We look for the biaxial strain in the (001) plane that brings the band gap of Na2SO4 (Fddd) to 5.09 eV within 0.02 eV, using RPBE in VASP. All structures were relaxed with PBEsol before these calculations. Only 0, +1.5, +3 and +4.5 % are available as settings for the runs.

At +3 %, the first calculation yields 5.20 eV. This exceeds the target, and one point cannot tell the direction. A second run at +1.5 % gives 5.31 eV. The last two runs, joined by a straight line, reach the target near +4.5 %. The run at +4.5 %, the nearest setting, returns 5.10 eV. The result meets the target 5.09 eV within the tolerance, and we stop here after three runs.